Finding the share of N replaced by P that gives GaN (rock salt) a set volume per atom

The aim is to find the share of N replaced by P that gives GaN (rock salt) a volume per atom of 13.47 Å³, to within 0.40 Å³. We run calculations with r2SCAN+SOC in the unnamed code to find it. Only the following settings are possible for the runs: 0, 25, 50, 75 and 100 %.

We begin with a run at 0 %. It gives 9.37 Å³. The search started at one end of the range, and the result was too low. That leaves only the settings on one side. I chose 25 % for the next run. The result was 11.42 Å³.

We draw a straight line through the last two results. It meets the target at about 50 %. So we run at 50 %, the closest available setting, and get 13.32 Å³. This is within the tolerance of the target, so the search ends.